### Finding the biaxial strain in the (0001) plane that gives Ba3C (P6_3/mcm) a chosen volume per atom

The aim here is to find the biaxial strain in the (0001) plane at which the volume per atom of Ba3C (P6_3/mcm) reaches 49.177 Å³, to within 0.090 Å³. This was done with calculations using PBE in VASP 6.6.1. In practice, runs were possible at the following settings and no others: -1, -0.5, 0, +0.5 and +1 %.

A first run was made at 0 %, and the result is 48.319 Å³. It is known that stretching a crystal usually gives it more volume. As the result up to this point was too low, this pointed towards +0.5 %, which gave 48.749 Å³. The last two runs, joined by a straight line, point to about +1.00 %. At +1 %, the closest setting to that, the value is 49.226 Å³. The result is within the tolerance of the target, so the search finished after three runs.